# The biaxial strain in the (001) plane at which MgHgS2 (P-4m2) reaches a given volume per atom

The question here is what biaxial strain in the (001) plane brings the volume per atom of MgHgS2 (P-4m2) to 24.190 Å³, within 0.030 Å³. Runs with PET-MAD-S 1.6 in UPET are used to find it. Within this data set, results can only be looked up at -3.6, -2.4, -1.2 and 0 %.

A first run is made at 0 %. It gives 24.332 Å³.

The value so far is too high. Since stretching a crystal usually gives it more volume, the next run uses -1.2 %, which gives 24.195 Å³. This meets the target of 24.190 Å³ within the tolerance. The search took two runs in total.